Which of 9 crystals of the Cu3Au type has a minimum optical phonon frequency of 116 cm⁻¹, within 4 cm⁻¹? The minimum optical phonon frequency is calculated with PBEsol in GPAW, one candidate at a time.

The table lists the mean nearest-neighbour distance for each candidate, taken from earlier calculations.

| candidate | mean nearest-neighbour distance (Å) |
|---|---|
| AuPt3 | 2.80 |
| ZnAg3 | 2.83 |
| Li3Cu | 2.77 |
| NiAu3 | 2.81 |
| NbZn3 | 2.74 |
| VIr3 | 2.68 |
| TaIr3 | 2.75 |
| LaSn3 | 3.35 |
| GaFe3 | 2.56 |

Earlier results for crystals of the Cu3Au type link mean nearest-neighbour distance and minimum optical phonon frequency: where the mean nearest-neighbour distance is larger, the minimum optical phonon frequency is mostly lower. This rule guides the search. The first calculation, for Li3Cu, gives 191 cm⁻¹. The result is too high. Next is ZnAg3, whose mean nearest-neighbour distance is larger at 2.83 Å, and it gives 106 cm⁻¹. A linear estimate puts the target near a mean nearest-neighbour distance of 2.82 Å, so NiAu3, the nearest remaining at 2.81 Å, comes next. The result is 91 cm⁻¹. With NiAu3, the result moves away from the target despite its mean nearest-neighbour distance. The rule of thumb is only a guide, and the search continues. Since the value is too low, AuPt3 follows, with its smaller mean nearest-neighbour distance of 2.80 Å. The result is 115 cm⁻¹. Its result matches the target of 116 cm⁻¹ within the tolerance, and the search stops after four runs.